# A target band gap among crystals of three elements

This search looks for a crystal with a band gap of 2.26 eV, within 0.20 eV, among 11 crystals of three elements. The band gap is calculated with DD-RSH-CAM in VASP, one candidate at a time. r2SCAN was used for an earlier relaxation of the crystal structures. For all candidates, the mean atomic mass is known in advance. It is listed in the following table.

| candidate | structure | mean atomic mass (u) |
|---|---|---|
| ZrIrSb | half-Heusler | 135.1 |
| Ga3AlAs4 | Amm2 | 67.0 |
| SrCa2N2 | P-3m1 | 39.2 |
| MoPbO4 | I4_1/a | 61.2 |
| CdGeO3 | R-3 | 46.6 |
| HfSnO4 | Cmmm | 60.2 |
| Cd4Te3Se | P-43m | 113.9 |
| Ga2TeS2 | I4_1md | 66.2 |
| ScVO4 | I4_1/a | 26.6 |
| Ba2SiO4 | I4/mmm | 52.4 |
| Si5SnN8 | Pm | 26.5 |

Earlier results cover crystals of three elements. They show that a higher mean atomic mass mostly comes with a smaller band gap. The workflow uses this to pick candidates.

The search starts with MoPbO4. The result is 4.53 eV. Since the value is too high, the next crystal needs a higher mean atomic mass. Cd4Te3Se has a mean atomic mass of 113.9 u. Its calculated value is 1.34 eV. The result lies below the target. The search moves to a lower mean atomic mass. The next candidate is Ga3AlAs4, with 67.0 u. It yields 1.65 eV. The value is too low. Ga2TeS2 is calculated next, because its mean atomic mass of 66.2 u is lower. The result is 3.51 eV. No crystal meeting the target of 2.26 eV was found. The search rule and the computed results narrow the mean atomic mass to the range from 66.2 u to 67.0 u. None of the candidates not yet computed lies within that range. The closest computed value was 1.65 eV, for Ga3AlAs4.